### Matching a target ionisation energy among films with (10-10) faces

Which of 13 films with (10-10) faces has an ionisation energy of 4.71 eV, within 0.07 eV? The ionisation energy is calculated with r2SCAN+rVV10 in the unnamed code, one candidate at a time.

From previous calculations, the band gap of every candidate is known. The table lists them.

\begin{tabular}{lrrr}
\hline
candidate & crystal structure & film & band gap (eV) \\
\hline
Al4As3P(10-10) & – & 14 Å, P at the surface & 1.9 \\
AlP(10-10) & wurtzite & 16.7 Å & 2.1 \\
Al4As3N(10-10) & – & 14 Å, N at the surface & 1.4 \\
AlInCu2O4(10-10) & P-3m1 & 8.1 Å & 0.6 \\
SiGe2Pb3C6(10-10) & P31m & 5.2 Å & 0.2 \\
ZrGe2O6(10-10) & P-31m & 12.7 Å & 3.4 \\
AlInO3(10-10) & P6\_3/mmc & 5.6 Å & 2.1 \\
SrNiO3(10-10) & P6\_3mc & 9.3 Å & 1.7 \\
K2Ge2Pb2O7(10-10) & P-3 & 10.0 Å & 2.8 \\
Al4SbAs3(10-10) & – & 14 Å, Sb at the surface & 0.9 \\
AlAs(10-10) & – & 14 Å, As at the surface & 1.8 \\
Ba4CdHgSn2(10-10) & R-3m & 3.5 Å & 0.2 \\
CdS(10-10) & wurtzite & 10.7 Å & 1.8 \\
\hline
\end{tabular}

Earlier results for films with (10-10) faces show that those with a larger band gap mostly have a higher ionisation energy, which helps guide the choice. The first candidate is Al4As3N(10-10), with an ionisation energy of 4.96 eV. Above target. Next is Al4SbAs3(10-10), chosen for its smaller band gap (0.9 eV), and it gives 4.66 eV. This crystal meets the target, so the search is done.